We have 13 crystals of space group P3m1 and want one with a minimum direct gap of 0.66 eV, give or take 0.07 eV. Each candidate gets its own HSE06 calculation in PySCF 2.15.1. A prior relaxation with PBEsol fixes the crystal structures used here. Below, each candidate appears with its known mean atomic mass.

```
candidate  mean atomic mass (u)
AlGa2As3                     65
AlGaInP3                     51
ScAlGaN3                     31
InBN2                        38
SiGe7                        67
Al4SbAs3                     57
Cd2SeS                       84
LiInSe2                      70
AlIn2As3                     80
AlGa3AsP3                    50
ZnCdHgSe3                   103
Al3SbP2                      44
Zn2SeS                       60
```

For crystals of space group P3m1, earlier results link the two properties in opposite directions: where the mean atomic mass is higher, the minimum direct gap is mostly smaller. That pattern steers the search. ScAlGaN3 goes first, with a minimum direct gap of 3.24 eV. To bring the value down, we try ZnCdHgSe3, with a mean atomic mass of 103 u, which is higher. It returns 0.64 eV. The result meets the target of 0.66 eV, so this crystal is the answer.